# W4Se5S3 (P3m1) and biaxial strain in the (0001) plane: a step-by-step search for a wanted minimum direct gap

The task is to find the biaxial strain in the (0001) plane at which W4Se5S3 (P3m1) has a minimum direct gap of 1.031 eV, give or take 0.030 eV. We use PBE+D3(BJ) in VASP 6.6.1 and try one setting after another. Only -2, -1, 0, +1 and +2 % are available as settings for the runs, and any answer must be chosen from among them.

The first run is made at 0 % and gives a value of 1.281 eV. That lies above the target, and one run alone cannot tell us the direction. A second run at +1 % gives 1.145 eV.

A linear estimate from the last two runs points to roughly +1.8 %. The nearest setting we can use is +2 %, which gives 1.020 eV. The result lies within the tolerance, which means the search is finished. Reaching 1.031 eV took three runs.